The aim here is to find the thickness of a film with (11-20) faces at which HgCdTe2 (P3m1) has a minimum direct gap of 1.817 eV, within 0.050 eV. The minimum direct gap was calculated with HSE06 in VASP 6.6.1. Before these calculations, the structures were relaxed with a different method, r2SCAN. Only the settings 4.6, 6.9, 9.2 and 11.5 Å are accessible in these calculations.

A first run at 6.9 Å gives 2.093 eV. The value is above the target. Since one run alone cannot tell us which way to go, we tried 9.2 Å next and obtained 1.819 eV. This is within the tolerance, so the search is complete.